Using VASP with PBE, we calculate the maximum zone-centre phonon frequency without LO shift of one candidate at a time until one of the 9 crystals of three elements comes within 20 cm⁻¹ of 413 cm⁻¹.

We do know one thing in advance: the mean atomic mass of each candidate, listed below.

```
candidate	structure	mean atomic mass (u)
ScGa3O6	R3	35.01
LaAlSi	I4_1md	64.66
Ni3HgC	Pm-3m	77.74
AlInNi2	P4/mmm	64.80
NaAgO	half-Heusler	48.95
Tl3I2Br	P-6m2	157.81
NiCuSn	I4/mmm	80.32
BeSiN2	P-6m2	16.28
MgZnTe2	R3m	86.22
```

Among crystals of three elements, a higher mean atomic mass has mostly gone with a lower maximum zone-centre phonon frequency without LO shift in earlier results. This tells us where to look first.

We start with MgZnTe2. Its maximum zone-centre phonon frequency without LO shift is 254 cm⁻¹. That is too low, so we turn to a crystal with a lower mean atomic mass: LaAlSi, with 64.66 u. It gives 410 cm⁻¹. This crystal is the one we were looking for, since its result lies within the tolerance of the target.